## Tuning the mean nearest-neighbour distance of AlGa2InP4 (Amm2) through the share of Ga replaced by B

The mean nearest-neighbour distance of AlGa2InP4 (Amm2) should come to 2.30 Å, within 0.01 Å. Runs with r2SCAN in the unnamed code search for the share of Ga replaced by B that gives it. Settings are limited to 0, 25, 50, 75 and 100 %.

At 75 %, the first run gives 2.18 Å. The result is too low. To find the direction, a second run is made at 50 %, which gives 2.21 Å. The last step moved toward the target but fell short, so the next run is at 25 %, further on. It gives 2.30 Å. With this result inside the tolerance, the search is complete.